At which thickness of a hydrogen-capped film with (001) faces does the ionisation energy of Ge (P4_32_12) come to 5.166 eV, within 0.008 eV? Calculations with PBEsol in GPAW answer this. Keep in mind that calculations are possible at 5.3, 7, 8.8 and 10.5 Å only.

We start at 5.3 Å and obtain 5.206 eV. Since the starting setting was an extreme one and its result came out too high, the search can only move in one direction. Trying 8.8 Å gives 5.107 eV. Since the results at 5.3 Å and 8.8 Å lie on either side of the target, 7 Å is tried next and gives 5.168 eV. The target of 5.166 eV is now met within the tolerance, and the search is complete.